### Screening crystals that contain oxygen for a target mean nearest-neighbour distance

Which of 12 crystals that contain oxygen has a mean nearest-neighbour distance of 1.652 Å, to within 0.020 Å? The mean nearest-neighbour distance is calculated with MACE-MPA-0 in MACE 0.3.16, one candidate at a time.

The table lists the candidates together with their mean atomic masses, which are already known.

\begin{tabular}{lrr}
\hline
candidate & structure & mean atomic mass (u) \\
\hline
MgPtO2 & R-3m & 63 \\
LiGaO2 & P6\_3/mmc & 27 \\
TaBiAs2O10 & Pm & 50 \\
BaSrOsO4 & I4mm & 68 \\
Ba2Zr3NbPb2O12 & I4mm & 62 \\
SiO2 & Pnma & 20 \\
Ba2MoGeO6 & P4/mmm & 54 \\
ScGe3H3O6 & R3m & 28 \\
IrSO & Cmmm & 80 \\
Zr2GeSnO8 & Amm2 & 42 \\
HgO & zinc blende & 108 \\
KHf2BiO6 & C2/m & 70 \\
\hline
\end{tabular}

In earlier results for crystals that contain oxygen, those with a higher mean atomic mass have mostly had a larger mean nearest-neighbour distance, so we choose candidates with this in mind.

The first candidate is BaSrOsO4, whose mean nearest-neighbour distance comes out at 2.179 Å. To bring the value down, we move to SiO2, whose mean atomic mass of 20 u is lower. Its result is 1.655 Å. This crystal is therefore the one we wanted, found after two runs.